Among 16 crystals of space group Pmm2, we look for one with a density of 5.6 g/cm³, within 0.4 g/cm³. We calculate candidates one by one with PBE in VASP 6.6.1. Below we list the mean atomic mass of the candidates, known beforehand.

| candidate | mean atomic mass (u) |
|---|---|
| Si3SnPbC3 | 56 |
| Co3Rh | 70 |
| Ta3NbO10 | 57 |
| HfTiSn2O6 | 56 |
| BaZr2GeO6 | 49 |
| CoRh2Ir | 114 |
| Sc6AlGaN8 | 30 |
| NiPdPtRu3 | 111 |
| Cd6B2C3O3 | 56 |
| CsScSO | 56 |
| CoMoSiGe | 64 |
| TaVSe5 | 90 |
| K2TaNbO6 | 45 |
| ZnCu6Bi | 82 |
| ZrHf2Al | 119 |
| In3Cu3AgSn | 95 |

The choice follows a trend seen in earlier results for crystals of space group Pmm2. Those with a higher mean atomic mass mostly have a higher density. First we calculate HfTiSn2O6, which gives a density of 6.6 g/cm³. We need a lower value, so we choose BaZr2GeO6, with a lower mean atomic mass of 49 u. Its result is 5.4 g/cm³. That value matches the target, 5.6 g/cm³, and the search ends after two runs.